### Crystals of three elements: screening for a target maximum zone-centre phonon frequency without LO shift

Which of 9 crystals of three elements has a maximum zone-centre phonon frequency without LO shift of 236.54 cm⁻¹, within 30.00 cm⁻¹? We calculate the maximum zone-centre phonon frequency without LO shift one candidate at a time with PBE+U in VASP.

The table shows the mean nearest-neighbour distance of every candidate, taken from earlier calculations.

```
candidate	structure	mean nearest-neighbour distance (Å)
ZnCdO2	P3m1	2.02
Zn2TeSe	P3m1	2.52
Ce3ZrO8	P4/mmm	2.33
CoAgO2	R-3m	1.98
Zr2GeO6	C222	1.86
GeCO4	F-43m	1.44
K2LiSb	Cmcm	3.15
VFeSb	half-Heusler	2.51
MgFeF4	Cmmm	2.02
```

For crystals of three elements, earlier results show that the maximum zone-centre phonon frequency without LO shift mostly falls as the mean nearest-neighbour distance rises, with a larger mean nearest-neighbour distance giving a lower maximum zone-centre phonon frequency without LO shift. This steers the search.

For ZnCdO2, the first candidate, we get 525.26 cm⁻¹. To bring the value down, we take VFeSb, a crystal with a larger mean nearest-neighbour distance of 2.51 Å. The result is 268.56 cm⁻¹. A linear estimate from the last two results suggests a mean nearest-neighbour distance of roughly 2.57 Å. The closest remaining candidate is Zn2TeSe, with 2.52 Å, whose calculation yielded 198.09 cm⁻¹. The search ends without a match. The results so far and the rule that guides the search place the wanted crystal at a mean nearest-neighbour distance between 2.51 Å and 2.52 Å, but none of the untried candidates falls in that range. The closest result is that of VFeSb, at 268.56 cm⁻¹.